The aim is to find the biaxial strain in the (001) plane at which Ti2AlGa (Pmmm) has a volume per atom of 15.239 Å³, within 0.030 Å³. The volume per atom is calculated with PET-OMAD-S in UPET 0.3.1. Calculations are available only at -2, -1, 0, +1 and +2 %.

The search begins at 0 %, with a result of 15.410 Å³. The value so far is too high. Since stretching a crystal usually gives it more volume, the next setting is -2 %, which gives 15.099 Å³. From a linear estimate through the last two points, the target lies at about -1.1 %. The run at the nearest available setting, -1 %, gives 15.252 Å³. The result lies within the tolerance, so the search stops here.

The following table collects every run described above, ordered as they were carried out.

```
strain (%)  volume per atom (Å³)
0                         15.410
-2                        15.099
-1                        15.252
```